We seek the pressure at which MgZn5S6 (Cm) has a mean nearest-neighbour distance of 2.3052 Å, to within 0.0040 Å. The answer comes from MACE-MPA-0 calculations run in MACE. Calculations are available only at 0, 2, 4, 6 and 8 GPa.

A first run at 0 GPa gives 2.3641 Å. So far the value is too high. The relevant fact is that pressure usually brings the atoms closer together. Accordingly, 4 GPa is tried next. Its result is 2.3236 Å. Fitting a straight line through the last two runs suggests about 5.8 GPa. At 6 GPa, the nearest available setting, the value is 2.3068 Å. The target of 2.3052 Å is thus met within the tolerance. The search ends after three runs.